Using r2SCAN in VASP, we calculate the mean nearest-neighbour distance of GaN (wurtzite) at several settings of the strain along [1-100] under uniaxial stress, looking for the one that gives 1.950 Å within 0.001 Å. Runs are available at -2.4, -1.2, 0, +1.2 and +2.4 % and at no other settings.

A first calculation at −2.4 % yields 1.934 Å.

Our current value is too low. Because stretching a crystal usually moves its atoms apart, the next run uses 0 %, and the result is 1.949 Å. That result is close enough to 1.950 Å, and we can stop.